Finding the strain along [100] under uniaxial stress at which Al3GaIn2N6 (Cm) reaches a target density

We determine at what strain along [100] under uniaxial stress the density of Al3GaIn2N6 (Cm) comes to 5.35 g/cm³ within a tolerance of 0.01 g/cm³. The calculations are carried out with PBEsol in VASP. Within the present set of calculations, the setting can take only the values -2.4, -1.2, 0, +1.2 and +2.4 %, and values in between are not accessible.

The search opens with a run at -1.2 %, which gives 5.32 g/cm³. As the current result is too low and stretching a crystal usually lowers its density, the search continues on the side this indicates, with -2.4 %. That run gives 5.35 g/cm³. This lies within the tolerance around the target of 5.35 g/cm³, so the search ends here after two runs.